An effective electron mass of 0.419 mₑ, within 0.020 mₑ, is looked for among 10 crystals of four elements. Candidates are calculated singly with PBEsol in ABINIT. From earlier calculations, the following values of minimum direct gap are available for the candidates:

| candidate | structure | minimum direct gap (eV) |
|---|---|---|
| Sc2AlIn3N6 | Amm2 | 1.6 |
| Sr2HfPbO6 | P4/mmm | 1.2 |
| BaZr2PbO6 | Amm2 | 3.8 |
| SrPb2P2O8 | R-3m | 4.0 |
| BaSn2PbO6 | Pmm2 | 1.7 |
| Cs2TaNbO6 | P4/mmm | 1.3 |
| Zn3Cd3SeS5 | P3m1 | 1.1 |
| NaCuH2Se2 | C2 | 2.1 |
| AlGaIn2N4 | Pm | 0.6 |
| Ba2SrZr3O9 | Cmmm | 3.4 |

The candidates were chosen with the help of a trend seen in earlier results for crystals of four elements: where the minimum direct gap is larger, the effective electron mass is mostly larger as well.

The first candidate is BaZr2PbO6, for which 0.634 mₑ is obtained. With the result above the target, NaCuH2Se2 is calculated next, as its minimum direct gap of 2.1 eV is smaller. This yields 0.411 mₑ. Since the result lies within the tolerance of the target, the search among the crystals is ended here, after two runs.